Target: minimum optical phonon frequency of InBP2 (P-4m2) equal to 113.5 cm⁻¹, tolerance 0.3 cm⁻¹. Variable: biaxial strain in the (001) plane. Method: PBE+D4. Program: VASP. Runs are available only at the following settings: 0, +1, +2 and +3 %.

Starting at 0 %, the result is 105.7 cm⁻¹. The first run used a setting at one end of the available range and gave a value below the target. Only settings on one side remain. The next run uses +1 % and gives 109.8 cm⁻¹. A straight line through the two most recent results crosses the target at approximately +1.9 %. Calculated at +2 %: 112.8 cm⁻¹. The last step went in the right direction but not far enough. The next run is at +3 %, further on, and gives 114.5 cm⁻¹. Result of the search: no suitable setting. The target value 113.5 cm⁻¹ lies between the results for the neighbouring settings +2 % and +3 %. Of these, +2 % is closer, at 112.8 cm⁻¹. Interpolating linearly between them places the target near +2.4 %.